Target: a density of states near the Fermi level of 0.914 states/eV per atom, within 0.020 states/eV per atom, among 8 crystals of space group Pmm2 that contain zinc. Method: PBE in GPAW, one candidate per run. All calculations start from structures that were relaxed earlier with PBEsol.

The mean atomic mass of each candidate is already known and is listed below.

```
candidate   mean atomic mass (u)
ZnPbAsI                    118.6
Zn3Au3As2                  117.1
Zn3SbP                      69.8
Hf3Zn                      150.2
Ta3Zn                      152.1
Sc2ZnAuGe2                  82.9
TiMnZnPb                    93.8
Zn3Pt3As2                  116.4
```

Earlier results for crystals of space group Pmm2 that contain zinc show that those with a higher mean atomic mass mostly have a higher density of states near the Fermi level. This guides the choice of the next candidate.

Zn3Au3As2 is calculated first, and its density of states near the Fermi level is 0.326 states/eV per atom. The result lies below the target, which points to a higher mean atomic mass. The next candidate is Ta3Zn, with 152.1 u, and it gives 0.901 states/eV per atom. With this the search is complete. This crystal meets the target of 0.914 states/eV per atom within the tolerance.